Out of 12 crystals with the fluorite structure, the goal is one with an effective hole mass of 0.96 mₑ, within 0.09 mₑ. Candidates are calculated one after another with PBE in FLEUR MaX-R8.1. The crystal structures were relaxed beforehand with PBEsol, not with the method used for these values.

From earlier calculations we already know the minimum direct gap of each candidate:

| candidate | minimum direct gap (eV) |
|---|---|
| SrF2 | 7.13 |
| SrCl2 | 5.50 |
| MgF2 | 7.15 |
| ZrO2 | 3.85 |
| CaCl2 | 4.84 |
| BaCl2 | 5.66 |
| HfO2 | 3.85 |
| PbCl2 | 4.01 |
| TiO2 | 1.86 |
| SrH2 | 2.84 |
| BaF2 | 7.01 |
| CdF2 | 3.61 |

Among crystals with the fluorite structure, a larger minimum direct gap has mostly gone together with a larger effective hole mass in earlier results, and we can use that to pick candidates. I started with MgF2, which gives 1.99 mₑ. Too high. A smaller minimum direct gap should help, so SrCl2 is next, with a minimum direct gap of 5.50 eV, and it gives 1.04 mₑ. So this crystal is the one, found after two runs.